Which of 13 films with (11-20) faces has an ionisation energy of 6.18 eV, within 0.09 eV? We calculate the ionisation energy one candidate at a time with LDA in SIESTA 5.4.2. All structures had previously been relaxed with PBE, a different method from the one used for the properties. For each candidate, the band gap has already been calculated, and these values are collected in the following table.

```
candidate,crystal structure,film,band gap (eV)
Sc3AlN4(11-20),R-3m,7.8 Å,0.15
Li2Zn2AsP(11-20),R3m,8.3 Å,1.20
GaAlN2(11-20),P3m1,6.3 Å,2.20
NaS(11-20),P6_3/mmc,9.0 Å,1.27
SiGe2Sn(11-20),R3m,"6.3 Å, H-capped",1.17
InAs(11-20),wurtzite,6.5 Å,1.05
AlP(11-20),wurtzite,3.9 Å,2.13
Ga3SbAsP(11-20),P3m1,8.2 Å,0.94
MgGaInO4(11-20),R3m,8.5 Å,1.54
GaIn2As3(11-20),P3m1,10.7 Å,0.63
Ge(11-20),R-3,"7.5 Å, H-capped",0.95
Cd2SeS(11-20),P3m1,8.6 Å,1.71
AlIn2AsP2(11-20),P3m1,8.3 Å,1.34
```

Earlier results for films with (11-20) faces show that those with a larger band gap mostly have a higher ionisation energy, and this guided the choice of candidates.

1. Starting with AlIn2AsP2(11-20), the calculated ionisation energy is 5.36 eV.
2. The value falls short of the target, so the next candidate has a larger band gap. This is Cd2SeS(11-20), with 1.71 eV, and it gives 6.23 eV.

That places it within the tolerance, and the search concludes after two runs.